The aim is the strain along [11-20] under uniaxial stress that brings the minimum direct gap of GeBi4Te7 (P-3m1) to 0.354 eV, within 0.007 eV. Calculations with rev-vdW-DF2 in VASP answer this. Calculations are available only at 0, +1.2, +2.4 and +3.6 %.

A first run at +2.4 % gives 0.305 eV. The result is below the target. To find the direction, a second run is made at +3.6 %, which gives 0.248 eV. From a straight line through the last two results, the target lies at about +1.4 %. We run at +1.2 %, the nearest setting available, and obtain 0.355 eV. The result matches the target of 0.354 eV within tolerance, and no further runs are needed.

For reference, the complete sequence of runs is tabulated below.

```
strain (%),minimum direct gap (eV)
2.4,0.305
3.6,0.248
1.2,0.355
```